Goal: find the biaxial strain in the (0001) plane at which the strain normal to the plane of CaPbF4 (R-3m) reaches −1.025 %, within 0.200 %. Calculations with PBEsol in VASP. The grid of settings is fixed at -2, -1, +1 and +2 %, so every run has to use one of these.

Run 1: +2 %, result −2.033 %. Current result: too low. Because a crystal that is stretched in a plane usually gets thinner across it, −1 % is the setting to try next. The run gives 1.079 %.

Drawing a line through the last two results gives about +1.0 %. At +1 % the result is −1.030 %. Close enough to the target of −1.025 %. Search finished.